## A target formation energy among crystals that contain silicon

Here there are 12 crystals that contain silicon, and the goal is the one whose formation energy comes to −2.791 eV/atom, within 0.100 eV/atom. Each candidate is calculated separately with MACE-MPA-0, using MACE.

From earlier calculations we already know the mean nearest-neighbour distance of each candidate, which is listed here:

```json
[
  {"candidate": "SiSn", "structure": "CsCl type", "mean nearest-neighbour distance (Å)": 3.03},
  {"candidate": "W3MoSi8", "structure": "P2/m", "mean nearest-neighbour distance (Å)": 2.61},
  {"candidate": "Ni4Si3Sn", "structure": "R3", "mean nearest-neighbour distance (Å)": 2.37},
  {"candidate": "AlSi2O6", "structure": "C222", "mean nearest-neighbour distance (Å)": 1.63},
  {"candidate": "SiBi12O20", "structure": "I23", "mean nearest-neighbour distance (Å)": 2.07},
  {"candidate": "TiSiO4", "structure": "P-6m2", "mean nearest-neighbour distance (Å)": 1.67},
  {"candidate": "CdSiCO", "structure": "P3m1", "mean nearest-neighbour distance (Å)": 1.91},
  {"candidate": "TiSi3O8", "structure": "Cmmm", "mean nearest-neighbour distance (Å)": 1.80},
  {"candidate": "HfSiN2O", "structure": "Cm", "mean nearest-neighbour distance (Å)": 1.77},
  {"candidate": "CoPt3Si4", "structure": "I4mm", "mean nearest-neighbour distance (Å)": 2.40},
  {"candidate": "Si5Ge3", "structure": "P-43m", "mean nearest-neighbour distance (Å)": 2.39},
  {"candidate": "Ti3Si", "structure": "P4_2/n", "mean nearest-neighbour distance (Å)": 2.57}
]
```

For crystals that contain silicon, earlier results show that the mean nearest-neighbour distance and the formation energy mostly rise together, with a larger mean nearest-neighbour distance going along with a higher formation energy, and that guides the search. Our first pick is SiBi12O20. It comes out at −1.533 eV/atom. The value lies above the target. A crystal with a smaller mean nearest-neighbour distance should help, so AlSi2O6 (1.63 Å) is next, giving −2.735 eV/atom. So the search stops here, since this crystal is the one we were after, found after two runs.